We search 13 crystals of three elements for one whose transverse speed of sound equals 1.880 km/s within 0.100 km/s. Each candidate in turn gets a calculation with SevenNet-0 in SevenNet. We know the volume per atom of each candidate from earlier calculations, and the table shows these values.

| candidate | structure | volume per atom (Å³) |
|---|---|---|
| Ca4Li5Al3 | P2/m | 24.3 |
| Si2Sb2O7 | Fd-3m | 10.8 |
| Co3Ir5Mo8 | Fmm2 | 14.3 |
| Gd3GaO6 | Cm | 15.7 |
| AlInS3 | R-3 | 20.1 |
| BeGeN2 | I-42d | 9.4 |
| BaReF6 | R-3m | 15.5 |
| Zn3HgO4 | P3m1 | 13.7 |
| AlAuTe2 | P3m1 | 31.2 |
| Al2NiPt | I4/mmm | 13.4 |
| Ge3Sn3N8 | P-6 | 14.9 |
| MgTiO3 | R-3c | 10.5 |
| Cu2AgPt | C2/m | 14.5 |

To choose among the candidates, the search uses what earlier results show for crystals of three elements, namely that a larger volume per atom mostly comes with a lower transverse speed of sound. The search starts with Co3Ir5Mo8, whose transverse speed of sound comes out as 1.772 km/s. A smaller volume per atom should raise the value, so we try Zn3HgO4 (13.7 Å³) and find 1.906 km/s. With this result, the search has found the crystal it needs.